The question here is which of 13 crystals of two elements has a Sommerfeld coefficient of 23.68 mJ/(K²·mol of atoms), within 0.60 mJ/(K²·mol of atoms). The Sommerfeld coefficient is calculated one candidate at a time with PBEsol+DMFT in w2dynamics. The crystal structures used here had been relaxed beforehand with a different method, PBEsol. The DMFT results are for the paramagnetic state at 600 K.

Earlier calculations give the quasiparticle mass enhancement for every candidate, as shown in the following table.

| candidate | mass enhancement |
|---|---|
| CoRh (Amm2) | 1.90 |
| Cr5Co (Cmmm) | 2.02 |
| FeSi2 (P4/mmm) | 1.32 |
| Co7Ni (Fm-3m) | 2.17 |
| TiCo3 (Cu3Au type) | 1.63 |
| Ga6Mo (Fm-3m) | 1.09 |
| Co3Cu5 (P2/m) | 2.91 |
| Co3Pt (Cu3Au type) | 2.37 |
| YFe2 (cubic Laves) | 2.51 |
| TiIr (Pmma) | 1.11 |
| NbMo (CsCl type) | 1.09 |
| AgRu (R-3m) | 1.46 |
| Fe3Ge (P6_3/mmc) | 3.32 |

Among crystals of two elements, a larger quasiparticle mass enhancement has mostly been found together with a larger Sommerfeld coefficient in earlier results, so this helped decide which candidate to try next. The search starts with CoRh, which gives 9.96 mJ/(K²·mol of atoms). The value is too low. The next choice is therefore Fe3Ge, which has a larger quasiparticle mass enhancement of 3.32, and its result is 23.90 mJ/(K²·mol of atoms). This result is close enough to the target of 23.68 mJ/(K²·mol of atoms), so the search ends with this crystal after two runs.